Using PET-OMat-S in UPET, we calculate the Young's modulus of 9 crystals of space group P4/mmm one by one until a value of 180.0 GPa, within 4.0 GPa, is found.

The following table lists the volume per atom of the candidates, taken from earlier calculations.

| candidate | volume per atom (Å³) |
|---|---|
| NiCu | 11.186 |
| Fe6RuGe | 12.015 |
| LuPtSn2 | 21.572 |
| Pb4Te3Se | 34.157 |
| ZnSnSeS | 22.191 |
| Hf2NiRu | 16.558 |
| TiAl4Ag2Mo | 15.972 |
| Sr2FePtO6 | 12.645 |
| Ru6SiGe | 13.880 |

Among crystals of space group P4/mmm, a larger volume per atom mostly goes with a lower Young's modulus, according to earlier results. The search uses this trend.

LuPtSn2 is calculated first and gives a Young's modulus of 79.9 GPa.

The value is too low. We therefore turn to NiCu, whose volume per atom is smaller at 11.186 Å³, and obtain 180.0 GPa.

This crystal is therefore the one sought, found after two runs.